Target: a density of states near the Fermi level of 0.596 states/eV per atom ± 0.004 states/eV per atom for WMo3 (Immm). Setting varied: share of Mo replaced by Ta. Method: PBEsol in VASP 6.6.1. Runs are available only at 0, 3.7, 6.67 and 16.67 %.

A first calculation at 6.67 % yields 0.553 states/eV per atom. The result is below the target. To learn the direction, a run at 3.7 % follows, which gives 0.579 states/eV per atom. A linear estimate from the last two runs puts the target near 1.8 %. The closest setting available is 0 %, and it yields 0.594 states/eV per atom. The value falls inside the tolerance, and the search ends here.